# Selecting a crystal from crystals of space group P-43m by its maximum zone-centre phonon frequency without LO shift

We search 9 crystals of space group P-43m for a crystal with a maximum zone-centre phonon frequency without LO shift of 329.3 cm⁻¹, accepting deviations up to 10.0 cm⁻¹. Each candidate is calculated separately with PET-MAD-S 1.6 in UPET. Values of the bulk modulus from earlier calculations are available for all candidates and are listed below.

| candidate | bulk modulus (GPa) |
|---|---|
| Si4GeC3 | 165.3 |
| Al4SbAs3 | 61.5 |
| Mg4TiN4 | 129.6 |
| Rb4SnS4 | 17.1 |
| In4PN3 | 111.7 |
| InB3As4 | 101.2 |
| InB3P4 | 130.1 |
| K4SnS4 | 19.7 |
| InB3Sb4 | 78.5 |

The choice of candidate follows a trend seen in earlier results for crystals of space group P-43m: where the bulk modulus is higher, the maximum zone-centre phonon frequency without LO shift is mostly higher as well. The first candidate is InB3As4, for which the maximum zone-centre phonon frequency without LO shift comes out as 607.0 cm⁻¹. The result is above the target, so we continue with Rb4SnS4, a candidate with a lower bulk modulus (17.1 GPa), and obtain 325.4 cm⁻¹. The crystal therefore matches the target within the tolerance and is the one the search was looking for.